The aim was to find the biaxial strain in the (001) plane for which the mean nearest-neighbour distance of Ga5As4P (I-4) equals 2.427 Å within 0.001 Å. All runs used PBE in ABINIT. Calculations are available only at the following settings: -1.5, -0.75, 0, +0.75 and +1.5 %.

The first setting, 0 %, gives a value of 2.441 Å.
It is known that stretching a crystal usually moves its atoms apart. As the value so far was too high, the search moved to -0.75 %, where the result was 2.434 Å.
A straight line through the last two runs reaches the target at about -1.50 %. The nearest available setting, -1.5 %, gives 2.427 Å.
This lies within the tolerance of the target value, and the search therefore stops here.

The complete set of runs is given in the following table, ordered as they were performed.

| strain (%) | mean nearest-neighbour distance (Å) |
|---|---|
| 0 | 2.441 |
| -0.75 | 2.434 |
| -1.5 | 2.427 |